Adjusting pressure to reach a chosen change in volume per atom in Ag6AsPO8 (P23)

Task: set the pressure so that the change in volume per atom of Ag6AsPO8 (P23) is -12.68 %, within 0.40 %. Method: PBE+D3. Program: VASP. Calculations can be done at 4, 8, 12 and 16 GPa and at no other setting.

The first run, at 8 GPa, gives -7.63 %. This is too high. The direction is not yet known, so a second run is made at 4 GPa. It gives -4.25 %.

The step made things worse. At 16 GPa, on the other side, the run gives -12.73 %. The target -12.68 % is met within the tolerance. The search ends here. Interpolating between runs, the setting for exactly -12.68 % is about 15.92 GPa.